Among 12 crystals of three elements, which one reaches a minimum direct gap of 4.183 eV within 0.100 eV? The minimum direct gap is calculated for a single candidate at a time, using PBEsol in Quantum ESPRESSO. For each candidate, the volume per atom is available from previous calculations and is listed below.

```
candidate  structure  volume per atom (Å³)
HfZnN2      I4_1/amd                 11.21
Sc2TiO5       Cmc2_1                 12.34
CsZnP          P-6m2                 27.13
La2Ti2O7      Cmc2_1                 12.46
BeTeO4           I-4                 14.84
SrCu2S2       I4/mmm                 17.12
BPS4             I-4                 18.54
Ba3Y2S6       I4/mmm                 29.40
Ca3BiN         Pm-3m                 22.71
Zr3HfO8         Pmm2                 11.04
Ba3Y2O6       I4/mmm                 18.27
La2WO6         I-42m                 16.34
```

Earlier results for crystals of three elements show that those with a larger volume per atom mostly have a smaller minimum direct gap, and we use this to guide the choice.

The first candidate is Ba3Y2S6, and its minimum direct gap comes out as 1.566 eV. Since this falls short, the next candidate should have a smaller volume per atom. We take La2WO6, with 16.34 Å³, and get 4.194 eV. So this is the crystal in question, and no further candidates need to be checked.